**Screening of crystals that contain boron for a target elastic constant C44**

Sought: a crystal, out of 12 crystals that contain boron, whose elastic constant C44 is within 3.00 GPa of 59.07 GPa. Method: PET-OMAD-S. Program: UPET. One candidate per run.

The candidates and their mean nearest-neighbour distance, taken from earlier calculations:

```
candidate	structure	mean nearest-neighbour distance (Å)
In3B4Sb4As3	R3m	2.317
Al3BAs4	R3m	2.311
Ge2B13	R-3m	1.799
B5Sb4As	R3m	2.198
Ti2GaB	P6_3/mmc	2.338
Al3Ga2BN6	P3m1	1.819
Al6GaBP8	P-42m	2.251
In4BSb4As	R-3m	2.805
YNi2B2C	I4/mmm	1.846
HfTiB2	R-3m	2.293
CuBS2	I-42d	2.014
Sc3SnB	Pm-3m	2.491
```

In earlier results for crystals that contain boron, mean nearest-neighbour distance and elastic constant C44 mostly move in opposite directions, with a larger mean nearest-neighbour distance corresponding to a lower elastic constant C44. Candidates are chosen accordingly. First, CuBS2 is calculated, giving 78.93 GPa. Since the result exceeds the target, the search turns to B5Sb4As, whose mean nearest-neighbour distance is larger, at 2.198 Å. Its result is 63.72 GPa. From the last two results, a linear estimate places the target at a mean nearest-neighbour distance of about 2.254 Å. The candidate nearest to this is Al6GaBP8, with a mean nearest-neighbour distance of 2.251 Å. It gives 60.32 GPa. With a deviation from 59.07 GPa inside the tolerance, this crystal is the one sought.